### Selecting a crystal from cadmium-doped crystals by its change in volume per atom

To find which of 10 cadmium-doped crystals reaches a change in volume per atom of 1.49 % within 0.07 %, the candidates are calculated in turn with r2SCAN+rVV10 in the unnamed code.

The following table gives the distance to the site's neighbours of the candidates, as obtained in earlier calculations.

| candidate | crystal structure | defect | mean distance to neighbours (Å) |
|---|---|---|---|
| Ta2O5 | C2/c | Cd-doped, cell of 28 atoms | 2.23 |
| AgInTe2 | I-42d | Cd-doped, cell of 32 atoms | 2.81 |
| ZnSe | zinc blende | Cd-doped, cell of 54 atoms | 2.60 |
| GaCuTe2 | I-42d | Cd-doped, +1.6% biaxial strain in the (001) plane, cell of 32 atoms | 2.81 |
| AlBN2 | Pmc2_1 | Cd-doped, cell of 32 atoms | 2.10 |
| Si2N2O | Cmc2_1 | Cd-doped, cell of 40 atoms | 2.12 |
| SrLiTiH6 | F-43m | Cd-doped, cell of 36 atoms | 1.95 |
| TiZnO3 | R3c | Cd-doped, cell of 40 atoms | 2.28 |
| ZnAg2SiO4 | Pc | Cd-doped, cell of 32 atoms | 2.15 |
| Mg2ZnSe2S | Cmc2_1 | Cd-doped, cell of 48 atoms | 2.57 |

Among cadmium-doped crystals, a larger distance to the site's neighbours has mostly gone with a smaller change in volume per atom in earlier results. This trend guides the choice of candidates.

Starting with Cd-doped Si2N2O, the calculated change in volume per atom is 2.27 %. To bring the value down, the next candidate should have a larger distance to the site's neighbours. The choice is Cd-doped Ta2O5, at 2.23 Å, which gives 2.71 %. With Cd-doped Ta2O5, the result moved away from the target instead of toward it. The distance to the site's neighbours is a useful guide but not a complete one, and the search continues. Since the value is too high, a candidate with a larger distance to the site's neighbours is chosen next. This is Cd-doped ZnSe, whose distance to the site's neighbours is 2.60 Å, and its result is 0.91 %. By a straight line through the two latest results, the target lies near a distance to the site's neighbours of 2.48 Å. So next is Cd-doped Mg2ZnSe2S, at 2.57 Å: 1.03 %. The result is below the target. The search therefore moves to a crystal with a smaller distance to the site's neighbours, Cd-doped TiZnO3 (2.28 Å), which gives 1.47 %. This crystal is the one that was looked for, so the search ends here.